Which of 12 crystals that contain fluorine has a volume per atom of 18.80 Å³, within 0.40 Å³? We calculate the volume per atom for one candidate at a time with SevenNet-0 in SevenNet 0.13.0. The mean atomic mass is already known for each candidate:

```
candidate  structure  mean atomic mass (u)
Na2LiAlF6      Fm-3m                 19.39
Nb2SbO7F        Amm2                 39.87
Li3CuF6       P2_1/c                 19.84
Ba3Y2O5F2     I4/mmm                 58.98
InCuF4          Cmmm                 42.39
MnF2          rutile                 30.98
Na3YF6         Fm-3m                 27.19
CaF2            Pnma                 26.02
TaSbO4F2       I-42m                 50.59
Cs3AlF6        Fm-3m                 53.97
SrLiAlF6       P-31c                 26.17
SrClF         P4/nmm                 47.36
```

Earlier results for crystals that contain fluorine show that those with a higher mean atomic mass mostly have a larger volume per atom. This guides the choice.

The search begins with CaF2, which gives 12.87 Å³. This is too low. So a crystal with a higher mean atomic mass is next: TaSbO4F2, with 50.59 u. It gives 15.11 Å³. The result is below the target. Next is Ba3Y2O5F2, whose mean atomic mass is higher, at 58.98 u. It gives 18.78 Å³. This is the crystal the search looked for.